# Finding a crystal with a chosen mean nearest-neighbour distance among crystals that contain germanium

There are 10 crystals that contain germanium to choose from. The target is a mean nearest-neighbour distance of 2.61 Å, with a tolerance of 0.04 Å. The candidates are calculated one after another with RPBE in VASP 6.6.1.

The following table gives the mean atomic mass of each candidate, which is already known.

| candidate | mean atomic mass (u) |
|---|---|
| Ge2B13 (R-3m) | 19 |
| NbGe2Sb (R3m) | 90 |
| SiGeSn2 (P3m1) | 85 |
| Ge2SnPb (R3m) | 118 |
| SiGe2Sn (R3m) | 73 |
| Co2SiGe (Pmn2_1) | 55 |
| Ni4Si3Ge (R3) | 49 |
| TiMoGe (R3m) | 72 |
| ZrHfSiGeO8 (I-4m2) | 42 |
| Ti2GeC (P6_3/mmc) | 45 |

The choice of candidate follows earlier results. For crystals that contain germanium, the mean atomic mass and the mean nearest-neighbour distance mostly rise together.

The search begins with Ge2B13. Its mean nearest-neighbour distance is 1.81 Å. The value lies below the target. A crystal with a higher mean atomic mass is therefore next. This is SiGeSn2, at 85 u. The result is 2.68 Å. A linear estimate from the last two results gives a mean atomic mass of about 80 u. The closest remaining candidate is SiGe2Sn, at 73 u. Its result is 2.52 Å. After three runs, no matching crystal was found. The search rule and the earlier results set the expected mean atomic mass between 73 u and 85 u. However, no untried candidate has a mean atomic mass in this interval. The nearest result belongs to SiGeSn2, with a value of 2.68 Å.